# Adjustment of pressure to reach a specified lattice parameter c for YNbO4 (Cmmm)

This search addresses the pressure at which YNbO4 (Cmmm) attains a lattice parameter c of 3.252 Å (tolerance 0.002 Å), using VASP at the LAK level. Calculations were restricted to 0, 3, 6 and 12 GPa.

A value of 3.262 Å results from the initial calculation at 0 GPa.

The current value was too high. Given that pressure usually shortens the lattice parameters, a run at 6 GPa was carried out, and 3.239 Å was found.

Linear estimation based on the last two runs gives a setting of about 2.6 GPa. The run at 3 GPa, the closest available, results in 3.251 Å.

The result falls within the tolerance, and the search was terminated at this point.